**Selecting from crystals that contain germanium by mean nearest-neighbour distance**

Which of the 11 crystals that contain germanium reaches a mean nearest-neighbour distance of 2.1982 Å, within 0.0400 Å, follows from calculations with PET-OMAD-S in UPET 0.3.1, run for one candidate at a time.

The table below gives the known mean atomic mass for all candidates.

| candidate | structure | mean atomic mass (u) |
|---|---|---|
| TiSi2GeN4O2 | P1 | 26.5 |
| Ge7C | C2/m | 65.1 |
| GeSn | C2/m | 95.7 |
| Ge3P4 | Fd-3m | 48.8 |
| Si3Ge3N8 | P3 | 29.6 |
| Ge3C | Pmn2_1 | 57.5 |
| Ti2SiGe | Immm | 49.1 |
| Ge2SnN4 | Pm | 45.7 |
| Mg3ZnGe4Te12 | Pm | 98.0 |
| SiGe5N8 | Pm | 35.9 |
| TaNbSi2Ge2 | Cm | 79.2 |

For crystals that contain germanium, earlier results link a higher mean atomic mass to a larger mean nearest-neighbour distance in most cases. The choice of the next candidate follows this trend.

A calculation for Ge2SnN4, the first candidate, gives a mean nearest-neighbour distance of 1.8681 Å. That is too low, so the next candidate has a higher mean atomic mass: Ge7C, with a mean atomic mass of 65.1 u. It gives 2.1757 Å. The crystal therefore fits the target, which ends the search.